For Sn4TeSe2S (Pmmm), we seek the shear strain between [001] and [010] that brings the mean nearest-neighbour distance to 2.9615 Å, allowing a deviation of 0.0020 Å. The values come from SevenNet 0.13.0 calculations with SevenNet-0. Calculations are available at 0, +2.25, +4.5 and +6.75 % and at no other settings.

The search opens with a run at 0 %, which gives 2.9879 Å. The first run was placed at one end of the range of settings, and its result came out too high. Only settings on one side are left to try, so the search moves to +4.5 %, which gives 2.9552 Å. Since the results at 0 % and +4.5 % bracket the target, +2.25 %, which lies between them, is tried next, giving 2.9622 Å. With this result inside the tolerance, the search stops here, having taken three runs. If the runs are interpolated, the setting for exactly 2.9615 Å comes out at about +2.48 %.